We search 15 crystals that contain nitrogen for a minimum direct gap of 0.717 eV, within 0.100 eV, running LDA in Quantum ESPRESSO 7.5 for one candidate at a time. Before these calculations, the structures were relaxed with PBEsol. Below, each candidate appears with its mean atomic mass, which is already known.

```json
[
  {"candidate": "ScIn3N4", "structure": "P3m1", "mean atomic mass (u)": 55.68},
  {"candidate": "Ca2IN", "structure": "R-3m", "mean atomic mass (u)": 55.27},
  {"candidate": "Li12CrMoN8", "structure": "P-4m2", "mean atomic mass (u)": 15.60},
  {"candidate": "Y4Sc3GaN8", "structure": "P2/m", "mean atomic mass (u)": 42.02},
  {"candidate": "AlGa5N6", "structure": "Cm", "mean atomic mass (u)": 38.30},
  {"candidate": "AlGaIn2N4", "structure": "R3m", "mean atomic mass (u)": 47.80},
  {"candidate": "TaInN2", "structure": "P3m1", "mean atomic mass (u)": 80.95},
  {"candidate": "AlBAsN", "structure": "R3m", "mean atomic mass (u)": 31.68},
  {"candidate": "NbNO", "structure": "P2_1/c", "mean atomic mass (u)": 40.97},
  {"candidate": "Al2GaBN4", "structure": "I-42m", "mean atomic mass (u)": 23.82},
  {"candidate": "InAlN2", "structure": "R-3m", "mean atomic mass (u)": 42.45},
  {"candidate": "Be2CdN2", "structure": "P-3m1", "mean atomic mass (u)": 31.69},
  {"candidate": "Si3Ge3N8", "structure": "Pm", "mean atomic mass (u)": 29.59},
  {"candidate": "GaIn2N3", "structure": "P-3m1", "mean atomic mass (u)": 56.90},
  {"candidate": "Al2GaN3", "structure": "P-3m1", "mean atomic mass (u)": 27.62}
]
```

Earlier results for crystals that contain nitrogen show that those with a higher mean atomic mass mostly have a smaller minimum direct gap. We use this to guide the choice.

For Ca2IN, the first crystal calculated, the minimum direct gap is 2.325 eV. That result is too high, so a crystal with a higher mean atomic mass comes next: TaInN2, whose mean atomic mass is 80.95 u. It gives 0.371 eV. Because the result is too low, GaIn2N3 is calculated next. Its mean atomic mass of 56.90 u is lower, and it yields 0.676 eV. This is the crystal we were looking for, so the search ends here.